This section describes a search for the biaxial strain in the (100) plane that brings the band gap of Si6GeC7 (I-4m2) to 1.84 eV, within a tolerance of 0.01 eV. All runs used GFN1-xTB in tblite 0.8.0. The crystal structures used here had been relaxed beforehand with PBE. Runs could be performed only at -3, -2, -1 and 0 %.

At -2 %, the first calculation yields 1.90 eV.

The result is too high, but with only one point the direction of change is unknown. A second run at 0 % gives 1.97 eV.

A straight line through the last two runs reaches the target at about -3.7 %. The nearest available setting is -3 %, which gives 1.83 eV.

With 1.83 eV at -3 %, the target is met, after three runs.